# TaNi2 (I4/mmm): biaxial strain in the (100) plane required for a target density

Search over the biaxial strain in the (100) plane for TaNi2 (I4/mmm), target density 12.469 g/cm³, tolerance 0.009 g/cm³. Method PBE, program SIESTA. Only the following settings are open for runs: 0, +0.75, +1.5 and +2.25 %.

Starting at 0 %, the result is 12.574 g/cm³. Value too high at this point. Because stretching a crystal usually lowers its density, the correction points toward +1.5 %. Run at +1.5 %: 12.467 g/cm³. The target was 12.469 g/cm³, and this result is within tolerance. Done.